### Exercise: the mean nearest-neighbour distance of LaLuTe6 (single layer) as a function of the biaxial strain in its plane

Problem: at which biaxial strain in its plane does the mean nearest-neighbour distance of LaLuTe6 (single layer) reach 3.1141 Å, within 0.0030 Å? We answer this with PBE calculations in GPAW. Calculations are available only at the following settings: -1.5, -0.75, 0, +0.75 and +1.5 %.

Starting at +1.5 %, the calculation yields 3.1700 Å. Physics tells us that stretching a crystal usually moves its atoms apart. With the current value too high, the search moves to 0 %, which gives 3.1424 Å. Fitting a straight line to the last two results puts the target at roughly -1.54 %. Running at -1.5 %, the nearest setting, gives 3.1128 Å. That value lies close enough to the target of 3.1141 Å, and the search stops after three runs.